# A wanted bulk modulus among crystals that contain zinc

Task: among 16 crystals that contain zinc, find one with a bulk modulus of 124.79 GPa, within 3.00 GPa. I compute one candidate at a time, using PET-OMat-S in UPET. I start from the mean nearest-neighbour distances calculated earlier for each candidate.

| candidate | mean nearest-neighbour distance (Å) |
|---|---|
| Zn5HgTe5S (Cm) | 2.61 |
| Zn3Cd3Te2Se2S2 (Pm) | 2.51 |
| Zn2SeS (Cm) | 2.40 |
| Zn3CdHg2S6 (P1) | 2.41 |
| Zn2Pb3Se2S3 (Cm) | 2.51 |
| Zn8Te3Se4S (P3m1) | 2.51 |
| Na4Zn3HgAs4 (I-42m) | 2.77 |
| Mn2ZnCd3O6 (Cm) | 2.09 |
| ZnCd5Te4Se2 (P3m1) | 2.74 |
| Zn2CdSe3 (P6_3mc) | 2.52 |
| Zn2Ga2C3 (R3m) | 2.03 |
| BaZn2Ni (R3m) | 2.68 |
| MgZnSe2 (Pmc2_1) | 2.51 |
| Zn4CdTe4Se (Imm2) | 2.62 |
| MgZnCd2Te4 (P222_1) | 2.77 |
| VMnZn (Ama2) | 2.32 |

Previous results for crystals that contain zinc link mean nearest-neighbour distance and bulk modulus. Those with a larger mean nearest-neighbour distance mostly have a lower bulk modulus, and I choose on that basis. The first calculation, for Zn2SeS, gives 61.65 GPa. Too low a result was obtained, and the next candidate, Zn2Ga2C3, was picked for its smaller mean nearest-neighbour distance of 2.03 Å. Its result is 122.75 GPa. So this is the one, and I stop here.